The aim is to identify which of 14 crystals of space group R3m has an effective electron mass of 0.43 mₑ, within 0.02 mₑ. The effective electron mass is calculated for one candidate at a time, using PBEsol in Quantum ESPRESSO 7.5. For all candidates, the minimum direct gap has already been calculated. The values are collected below.

```
candidate     minimum direct gap (eV)
KBrO3                            3.46
ZnCd4Te4Se                       0.38
AlGaB2N4                         3.57
AlB4N5                           3.79
ZrSi3C4                          1.06
CaAlInO4                         2.46
SnC                              0.88
Cd5Se4S                          0.47
Ti2AlNi2Sb                       0.51
AlGaO3                           2.98
Mg2AsI                           0.68
Mg3Cd2Te2Se3                     0.51
MgTiO3                           3.22
Zn5Cd2S7                         1.39
```

Among crystals of space group R3m, a larger minimum direct gap has mostly been found together with a larger effective electron mass in earlier results, and the search is directed accordingly. The first calculation is carried out for CaAlInO4 and yields an effective electron mass of 0.32 mₑ. This is too low, so a crystal with a larger minimum direct gap is chosen next: AlGaO3, with a minimum direct gap of 2.98 eV. It gives 0.29 mₑ. The outcome for AlGaO3 runs against the rule of thumb, as it moves away from the target. The minimum direct gap is therefore not a complete guide, and further candidates are considered. As the result is too low, a candidate with a larger minimum direct gap is taken next. For AlGaB2N4 (3.57 eV), the calculation gives 0.42 mₑ. The value agrees with the target of 0.43 mₑ within the tolerance, so this crystal is the one being looked for.